### Finding the biaxial strain in the (0001) plane that gives MnWF6 (R-3) a set in-plane stress

Goal: an in-plane stress of 0.187 GPa ± 0.020 GPa for MnWF6 (R-3), by varying the biaxial strain in the (0001) plane. Calculations: PET-OMat-S, UPET. Only the settings -1.6, -0.8, +0.8 and +1.6 % are available for runs.

Start at −1.6 %, which gives −0.261 GPa. The current value is too low. As more stretching needs more tensile stress, −0.8 % is the setting to try next. It gives −0.133 GPa. Still short of the target, so the next run goes further, to +1.6 %, and gives 0.179 GPa. This is within the tolerance of the target, so the search ends.